The question is which strain along [010] under uniaxial stress brings the volume per atom of Ti2Nb2CN3 (Pmmm) to 10.17 Å³, within 0.01 Å³. Each run uses PET-OMAD-S in UPET. Only the settings -1, -0.5, 0, +0.5 and +1 % are available for runs.

Run one: +1 %, with 10.20 Å³. The value so far is too high. Since stretching a crystal usually gives it more volume, the next run uses 0 %, which gives 10.13 Å³. A straight line through the last two runs reaches the target at about +0.57 %. The nearest available setting, +0.5 %, gives 10.17 Å³. With 10.17 Å³ at +0.5 %, the target of 10.17 Å³ is met after three runs.